Among 10 crystals that contain oxygen, which one has a band gap of 2.55 eV, to within 0.10 eV? Each candidate is calculated in turn with revPBE+D3(BJ), using VASP 6.6.1. The crystal structures had been relaxed with PBEsol before these calculations were carried out.

We already know the mean atomic mass of all the candidates. The values are listed below.

```
candidate	structure	mean atomic mass (u)
In2O3	R-3c	55.5
CsBiO3	cubic perovskite	78.0
NaLiMgGeO4	C2/m	23.9
SiGeO4	C222_1	27.5
SiGe3O8	C2	31.2
SiGe2SnO8	P1	35.0
SiGeO4	C2	27.5
Ga2O3	C2/m	37.5
Cs6Br4O	R-3c	103.0
GeSnO4	C2	42.6
```

Earlier results for crystals that contain oxygen show that those with a higher mean atomic mass mostly have a smaller band gap, and we use this to guide the choice. For SiGeO4 (C222_1), the first candidate, the calculated band gap is 4.33 eV. To bring the value down, we pick a crystal with a higher mean atomic mass: In2O3, at 55.5 u. This gives 1.32 eV. A linear estimate from the last two results suggests a mean atomic mass of about 44.1 u. Among those left, GeSnO4 is nearest, with 42.6 u. Its result is 2.61 eV. This is the crystal we were looking for, so the search stops here.